We determine the biaxial strain in the (100) plane for which the band gap of LaTaSiGeO8 (I-4m2) comes to 2.855 eV, within 0.010 eV, by a sequence of calculations with PBEsol in VASP. At settings other than -1.5, -0.75, 0, +0.75 and +1.5 %, no runs could be done.

The search begins at 0 %, where the result is 3.096 eV.

This value is too high. Since a single run does not indicate in which direction to proceed, a second run is made at -1.5 %. It gives 3.122 eV.

The change moved the result away from the target, so the setting is taken to the other side, to +0.75 %. This gives 2.977 eV.

The direction was correct, the step too small. Continuing to +1.5 % gives 2.857 eV.

Since this value satisfies the tolerance, the search terminates after four runs.